An effective electron mass of 0.340 mₑ, within 0.010 mₑ, is the target. The 8 candidates are crystals that contain germanium, and each is calculated individually with LDA in VASP. Before these calculations, all structures were relaxed with PBE.

The table below lists the band gap for each candidate. The values come from earlier calculations.

```json
[
  {"candidate": "TlGeI3", "structure": "P2_1/m", "band gap (eV)": 1.827},
  {"candidate": "NaGeI3", "structure": "P2_1/m", "band gap (eV)": 2.175},
  {"candidate": "SiGeN2O", "structure": "Cc", "band gap (eV)": 3.561},
  {"candidate": "Ge3Se2O4", "structure": "C2", "band gap (eV)": 0.860},
  {"candidate": "ZrSiGeO6", "structure": "P2", "band gap (eV)": 4.222},
  {"candidate": "Ge4SnTe4S", "structure": "Cm", "band gap (eV)": 0.365},
  {"candidate": "ZrHfGe2O8", "structure": "P2", "band gap (eV)": 3.228},
  {"candidate": "SiGeSnO6", "structure": "P2", "band gap (eV)": 2.615}
]
```

Among crystals that contain germanium, a larger band gap mostly goes with a larger effective electron mass, as earlier results show. The search uses this to choose the next candidate.

Beginning with Ge4SnTe4S, the calculated effective electron mass is 0.161 mₑ. Being below the target, this calls for a candidate with a larger band gap. NaGeI3, at 2.175 eV, gives 0.434 mₑ. A straight line through the last two points indicates a band gap of about 1.552 eV, and TlGeI3, whose band gap of 1.827 eV is the nearest among the rest, returns 0.335 mₑ. This crystal is therefore the one that was sought.